The target is a band gap of 0.70 eV, within 0.05 eV, among 14 sheets that contain hafnium. Calculations with PBE+D3(BJ) in the unnamed plane-wave code were done for one candidate at a time.

The mean nearest-neighbour distance of each candidate is already known from earlier calculations and is listed in the table below.

<table>
<tr><th>candidate</th><th>form</th><th>mean nearest-neighbour distance (Å)</th></tr>
<tr><td>ZrHfSn2S8</td><td>single layer</td><td>2.5393</td></tr>
<tr><td>HfSn2SeS5</td><td>2 layers</td><td>2.5694</td></tr>
<tr><td>HfBrN</td><td>3 layers</td><td>2.3327</td></tr>
<tr><td>HfPt2Se6</td><td>single layer</td><td>2.5435</td></tr>
<tr><td>ZrHf2TiS8</td><td>single layer</td><td>2.4974</td></tr>
<tr><td>HfS2</td><td>5 layers</td><td>2.5419</td></tr>
<tr><td>Hf4PtSe2S8</td><td>2 layers</td><td>2.5133</td></tr>
<tr><td>HfTe2</td><td>3 layers</td><td>2.8751</td></tr>
<tr><td>HfTeSe</td><td>2 layers</td><td>2.7384</td></tr>
<tr><td>Hf2Te2SeS</td><td>2 layers</td><td>2.6725</td></tr>
<tr><td>Zr2HfTaS8</td><td>2 layers</td><td>2.4979</td></tr>
<tr><td>HfTaSe4</td><td>4 layers</td><td>2.6131</td></tr>
<tr><td>HfSe2</td><td>5 layers</td><td>2.6711</td></tr>
<tr><td>Hf3Se5S</td><td>3 layers</td><td>2.6229</td></tr>
</table>

Among sheets that contain hafnium, previous results show that the band gap is mostly smaller where the mean nearest-neighbour distance is larger, so the choice was guided by the mean nearest-neighbour distance. The first candidate is HfS2, and its band gap comes out as 0.99 eV. The value is above the target, so the next candidate has a larger mean nearest-neighbour distance. This is HfTaSe4 (2.6131 Å), which gives 0.00 eV. A linear estimate based on the last two results suggests a mean nearest-neighbour distance of about 2.5628 Å. Of the remaining crystals, HfSn2SeS5 (2.5694 Å) lies nearest to this, and its result is 0.51 eV. Based on a straight line through the last two results, the mean nearest-neighbour distance needed is about 2.5531 Å. The closest remaining candidate is HfPt2Se6 (2.5435 Å), giving 0.72 eV. This lies close enough to the target of 0.70 eV, so the search ended with this crystal after four runs.